## InAg3 (Cu3Au type): strain along [111] under uniaxial stress required for a given volume per atom

Question: at which strain along [111] under uniaxial stress does the volume per atom of InAg3 (Cu3Au type) reach 19.182 Å³, within 0.010 Å³? Answered by calculations with PET-OMat-S in UPET 0.3.1. Given: calculations can be carried out at 0, +1.2, +2.4 and +3.6 % and at no intermediate or further setting.

First run, at 0 %: 18.999 Å³. The value is too low. Given that stretching a crystal usually gives it more volume, the appropriate next setting is +2.4 %. The run with +2.4 % gives 19.189 Å³. This is within the tolerance, and the search ends. Exact value 19.182 Å³: at about +2.31 %, by interpolation between runs.